### Tuning the mean nearest-neighbour distance of C (diamond) by biaxial strain in the (110) plane

I want the biaxial strain in the (110) plane at which the mean nearest-neighbour distance of C (diamond) reaches 1.5441 Å, within 0.0008 Å. I calculate it with r2SCAN in GPAW 26.7.0. I have no settings other than 0, +1, +2 and +3 % to work with.

First run, at 0 %: 1.5418 Å. So far the result is too low. I know that stretching a crystal usually moves its atoms apart. That points to +2 %, and there I got 1.5500 Å. A straight line through the last two runs reaches the target at about +0.6 %. The nearest setting available is +1 %, which gives 1.5459 Å. Neither 0 % nor +1 % is within the tolerance, although the target falls between their results. Closest: +1 %, giving 1.5459 Å. Linear interpolation puts 1.5441 Å at about +0.6 %.